Which pressure gives Ba2ZrTiO6 (Pmm2) a volume per atom of 13.74 Å³, within 0.03 Å³? We find out by calculation with PBE in SIESTA. Only the settings 0, 2, 4 and 6 GPa are open to us.

We begin at 0 GPa. The result is 14.28 Å³. At this point the value is too high. A known fact helps here: pressure lowers the volume per atom. It points the search toward 4 GPa. The value for 4 GPa is 13.90 Å³.

Fitting a straight line to the last two runs gives about 5.7 GPa. So the next run is at 6 GPa. It gives 13.73 Å³. The target was 13.74 Å³. This result lies within the tolerance, so we stop after three runs.